Which of the crystals that contain oxygen has the wanted volume per atom?

Using AM05 in SIESTA, we search 13 crystals that contain oxygen for one with a volume per atom of 13.61 Å³, allowing a deviation of 0.20 Å³. Candidates are calculated one at a time. Here are the candidates with their mean atomic mass, which is known in advance.

<table>
<tr><th>candidate</th><th>mean atomic mass (u)</th></tr>
<tr><td>CsLi2CuO2 (I4/mmm)</td><td>40.4</td></tr>
<tr><td>PbSb2O6 (P-31m)</td><td>60.7</td></tr>
<tr><td>TiGeO4 (P-4m2)</td><td>30.7</td></tr>
<tr><td>BaMoO3 (cubic perovskite)</td><td>56.3</td></tr>
<tr><td>ZnO (wurtzite)</td><td>40.7</td></tr>
<tr><td>ZrHf3O8 (Amm2)</td><td>62.9</td></tr>
<tr><td>BaTaO3 (cubic perovskite)</td><td>73.3</td></tr>
<tr><td>BaSrZr2O6 (P4/mmm)</td><td>50.3</td></tr>
<tr><td>MgHfO3 (cubic perovskite)</td><td>50.2</td></tr>
<tr><td>Mg3ZnO4 (Pm-3m)</td><td>25.3</td></tr>
<tr><td>NbO (Pm-3m)</td><td>54.5</td></tr>
<tr><td>Ba2ZrHfO6 (Fm-3m)</td><td>64.0</td></tr>
<tr><td>BaSr2Ti3O9 (P-3m1)</td><td>40.0</td></tr>
</table>

Earlier results for crystals that contain oxygen show that those with a higher mean atomic mass mostly have a larger volume per atom. We use this to guide the choice of the next candidate.

The search starts with ZrHf3O8, which gives 11.00 Å³. That is too low. Moving to a higher mean atomic mass, we take BaTaO3, whose mean atomic mass is 73.3 u. Its result is 13.56 Å³. With a result this close to 13.61 Å³, this crystal is the answer, found after two runs.